### The in-plane stress of GaInTe2 (I222) as a function of biaxial strain in the (010) plane

At what biaxial strain in the (010) plane would the in-plane stress of GaInTe2 (I222) reach −0.928 GPa, within 0.080 GPa? Calculations with PBE in VASP were used to find out. Only a fixed set of settings was available for the simulations: -2, -1, +1 and +2 %.

The search began at −1 %, which gave −0.434 GPa. The value so far was too high. Since more stretching needs more tensile stress, the next run used −2 %, which gave −0.926 GPa. This matched −0.928 GPa closely enough, and the search was complete.